## In search of the right pressure: the Fermi velocity of SnSbF (P-6m2)

At which pressure does the Fermi velocity of SnSbF (P-6m2) come to 8.13 ×10⁵ m/s, within 0.03 ×10⁵ m/s? I tried to answer this with r2SCAN+rVV10 calculations in VASP. All structures were first relaxed with PBE+D3(BJ), and the calculations start from those. The settings available to me were limited to 0, 2, 4 and 8 GPa.

I began with 0 GPa, which gives 7.55 ×10⁵ m/s.
Because I had started at an extreme setting and fallen short, there was only one direction left to go. I moved to 4 GPa and obtained 7.89 ×10⁵ m/s.
A straight line through the last two runs reaches the target at about 6.8 GPa. The nearest setting available is 8 GPa, and it gives 8.12 ×10⁵ m/s.
This is within the tolerance, so the search is over.